## Strain along [1-100] under uniaxial stress as a means to set the mean nearest-neighbour distance of MgZnO2 (P-6m2)

The question is at which strain along [1-100] under uniaxial stress the mean nearest-neighbour distance of MgZnO2 (P-6m2) reaches 2.0348 Å, within 0.0010 Å. Calculations with PET-OMat-S in UPET 0.3.1 answer it. Runs are available only at -2, -1, 0, +1 and +2 %.

The first setting is -2 %. It gives 2.0202 Å.

So far the value is too low. It is known that stretching a crystal usually moves its atoms apart. The search therefore moves to -1 %, which gives 2.0246 Å.

A straight line through the last two points crosses the target at about +1.3 %. The run at +1 %, the nearest setting, gives 2.0344 Å.

With this, the target is reached. Three runs were needed in total.